**Dependence of the density of PtRu7 (Fmm2) on strain along [010] under uniaxial stress**

Calculations with GFN1-xTB in tblite are used to find the strain along [010] under uniaxial stress at which PtRu7 (Fmm2) attains a density of 12.84 g/cm³, to within 0.01 g/cm³. Calculations are available only at the settings -2, -1, 0, +1 and +2 %.

Starting at 0 %, the calculation returns 12.91 g/cm³.

The value obtained so far is too high. Since stretching a crystal usually lowers its density, the next run uses +2 %, which gives 12.76 g/cm³.

By a linear estimate through the last two points, the target lies at about +0.9 %. The next run therefore uses +1 % and gives 12.84 g/cm³.

This value lies within the tolerance of the target, so the search stops here.